Using revPBE in GPAW, I vary the biaxial strain in the (001) plane until the density of states near the Fermi level of OsO2 (rutile) is 0.68 states/eV per atom to within 0.01 states/eV per atom. Geometries: relaxed earlier with PBEsol, then kept fixed for these calculations. Runs are possible at 0, +1, +2 and +3 % and at no other setting.

Starting at 0 %, I get 0.46 states/eV per atom.

My starting point was already at the end of the range, and the result there was too low. That leaves only one direction to go, so the next run was +1 %, which gave 0.51 states/eV per atom.

Closer, but not there yet. Going further in the same direction, +2 % gives 0.57 states/eV per atom.

Drawing a straight line through the last two points puts the target near +3.8 %. At +3 %, the nearest available, the result is 0.68 states/eV per atom.

Close enough to 0.68 states/eV per atom. Search done.